For LuAl8Cu4 (I4/mmm), the volume per atom should come to 14.89 Å³, within 0.02 Å³. Calculations with r2SCAN in VASP determine the biaxial strain in the (001) plane needed. Calculations are available only at the following settings: -0.5, 0, +0.5 and +1 %.

The search begins at 0 %, with a result of 14.76 Å³. So far the result is too low. It is known that stretching a crystal usually gives it more volume. The search therefore continues with +1 % and obtains 14.99 Å³. Drawing a straight line through the last two results puts the target near +0.57 %. At the nearest setting, +0.5 %, the result is 14.88 Å³. After three runs, the setting +0.5 % gives 14.88 Å³ and meets the target of 14.89 Å³.

Each run mentioned so far appears in the table below, listed in the order of calculation.

<table>
<tr><th>strain (%)</th><th>volume per atom (Å³)</th></tr>
<tr><td>0</td><td>14.76</td></tr>
<tr><td>1</td><td>14.99</td></tr>
<tr><td>0.5</td><td>14.88</td></tr>
</table>